Question: at which strain along [001] under uniaxial stress does the Fermi velocity of Al2NiCu (P4/mmm) reach 9.463 ×10⁵ m/s, within 0.009 ×10⁵ m/s? Answered by calculations with r2SCAN in the unnamed code. Settings that can be run are limited to 0, +1, +2 and +3 %.

Starting at +3 %, the result is 9.436 ×10⁵ m/s. The starting setting was the end of the available range, and its value was too low. The search can move in one direction only. Next: +1 %, giving 9.560 ×10⁵ m/s. The results at +1 % and +3 % enclose the target. At +2 %, in between, the value is 9.479 ×10⁵ m/s. Search ended without a match. The results for +2 % and +3 %, which are neighbouring settings, lie on either side of 9.463 ×10⁵ m/s, both outside tolerance. +2 % is closest at 9.479 ×10⁵ m/s. Interpolated setting for the target: about +2.4 %.